The aim was to find, among 8 films that contain magnesium, a crystal with an electron affinity of 4.0 eV within 0.1 eV. Calculations used PBEsol+D3(BJ) in SIESTA, one candidate after another. The structures used here had been relaxed with PBE. Earlier calculations provide the band gap for all candidates. The table lists them.

| candidate | crystal structure | film | band gap (eV) |
|---|---|---|---|
| MgPbO2(100) | P4/nmm | 8.0 Å | 0.31 |
| MgZn3O4(11-20) | P3m1 | 6.6 Å | 1.92 |
| MgZn2CdO4(11-20) | P3m1 | 6.7 Å | 1.52 |
| MgZn3Se2S2(11-20) | P3m1 | 6.0 Å | 2.65 |
| Mg2ZnO3(010) | Immm | 4.3 Å | 2.50 |
| MgSnAs2(110) | I-42d | 4.3 Å | 1.24 |
| Mg2SeS(11-20) | R3m | 4.1 Å | 2.97 |
| MgBe3O4(010) | Cm | 4.3 Å | 3.79 |

The choice of candidates followed a trend from earlier results for films that contain magnesium. In these, the electron affinity mostly falls as the band gap rises.

We began with MgZn3Se2S2(11-20), which gives 3.4 eV.

The value is too low. The next candidate, MgZn3O4(11-20), has a smaller band gap of 1.92 eV and gives 4.0 eV.

This crystal meets the target of 4.0 eV, and the search ends.